## Determination of the biaxial strain in the (10-10) plane at which BN (wurtzite) attains a given density

Calculations with PBEsol in Quantum ESPRESSO are used to determine the biaxial strain in the (10-10) plane at which the density of BN (wurtzite) equals 3.66 g/cm³, within 0.01 g/cm³. Only a limited set of settings is available for the calculations, namely -3.6, -2.4, -1.2 and 0 %.

The first run, at 0 %, gives 3.50 g/cm³. The next setting is fixed by the observation that stretching a crystal usually lowers its density. As the present value is too low, the run is made at −2.4 %. It gives 3.66 g/cm³. The required value, 3.66 g/cm³, is reproduced within the tolerance, and the search is concluded.